# Tuning the density of Zr2WMoN4 (Cm) by varying the biaxial strain in the (001) plane

Using PET-OMAD-S in UPET 0.3.1, we searched for the biaxial strain in the (001) plane at which the density of Zr2WMoN4 (Cm) came to 9.77 g/cm³, within 0.01 g/cm³. For this question, the available settings were -1, -0.5, 0, +0.5 and +1 %, and each run used one of these values.

I started at 0 %, which gave 9.83 g/cm³. At this point the value was too high. From physics, stretching a crystal usually lowers its density. Following this, +1 % was run next and gave 9.71 g/cm³. A linear estimate based on the last two runs gave about +0.50 %. The run at the nearest available setting, +0.5 %, gave 9.77 g/cm³. This met the target of 9.77 g/cm³ within the tolerance, so the search was complete.